One at a time, 12 crystals of three elements are examined with PBEsol in ABINIT to find a crystal whose mean nearest-neighbour distance comes to 2.54 Å, within 0.03 Å.

The table below gives the known mean atomic mass of every candidate.

| candidate | mean atomic mass (u) |
|---|---|
| ZnSiAs2 (I-42d) | 61 |
| VMoN2 (Imm2) | 44 |
| Ti3NbN4 (P4/mmm) | 37 |
| YAlO3 (P6_3/mmc) | 33 |
| ScAl3O6 (R3) | 22 |
| AlIn3O6 (R3) | 47 |
| Zn4TeSe3 (P-43m) | 78 |
| Al3GaO6 (R3) | 25 |
| BeSnSb2 (I-42d) | 93 |
| Mg7ZnO8 (Cmmm) | 23 |
| TaAlRu2 (Heusler) | 103 |
| GaCuS2 (P6_3/mmc) | 49 |

Earlier results for crystals of three elements show that those with a higher mean atomic mass mostly also have a larger mean nearest-neighbour distance, and this guides the choice among the candidates.

The first candidate is Mg7ZnO8, whose mean nearest-neighbour distance comes out as 2.10 Å.

The result falls short of the target, and the search turns to a higher mean atomic mass. The choice is ZnSiAs2, at 61 u, which yields 2.38 Å.

Linear estimation gives a mean atomic mass of about 83 u for the target. Among the candidates left, Zn4TeSe3 lies nearest at 78 u, and its result is 2.47 Å.

A linear estimate from the last two results gives a mean atomic mass of about 91 u. BeSnSb2 is nearest among those left. Its mean atomic mass is 93 u, and it gives 2.54 Å.

The result identifies this crystal as the one sought, which concludes the search.